### Finding the strain along [110] under uniaxial stress that gives B2AsN (P-4m2) a target transverse strain

The goal is the strain along [110] under uniaxial stress that brings the transverse strain of B2AsN (P-4m2) to -0.26 %, within 0.06 %. We calculate with revPBE in Quantum ESPRESSO 7.5. A run is possible at -3, -1.5, +1.5 and +3 %, and at no setting in between or beyond.

The search begins at +3 %, which gives -0.51 %. The value so far is too low. Since a crystal that is stretched in one direction usually shrinks across it, the search moves to +1.5 %, which gives -0.27 %. The target, -0.26 %, is reached within the tolerance, and the search stops.